**Searching among crystals of space group P6_3mc for a prescribed minimum optical phonon frequency**

We search 13 crystals of space group P6_3mc for one with a minimum optical phonon frequency of 30 cm⁻¹ to within 2 cm⁻¹, computing each candidate in turn with r2SCAN in GPAW 26.7.0. Previous calculations provide the following values of mean nearest-neighbour distance for the candidates:

| candidate | mean nearest-neighbour distance (Å) |
|---|---|
| Hg2TeS | 2.64 |
| SiSn3 | 2.66 |
| Ge3C | 2.13 |
| Cd2SeS | 2.57 |
| ZnHgS2 | 2.39 |
| HgS | 2.57 |
| ZnCdSe2 | 2.50 |
| Zn2TeS | 2.41 |
| SiGe3 | 2.43 |
| SiGe | 2.40 |
| ZnTe | 2.64 |
| Hg2SeS | 2.60 |
| HgTe | 2.84 |

Earlier results for crystals of space group P6_3mc show that a larger mean nearest-neighbour distance mostly goes with a lower minimum optical phonon frequency, which guides the choice of candidates. For HgS, the first candidate, the minimum optical phonon frequency comes out as 21 cm⁻¹. Too low: the next candidate needs a smaller mean nearest-neighbour distance. ZnCdSe2, at 2.50 Å, yields 31 cm⁻¹. This is the crystal sought, and the search ends after two runs.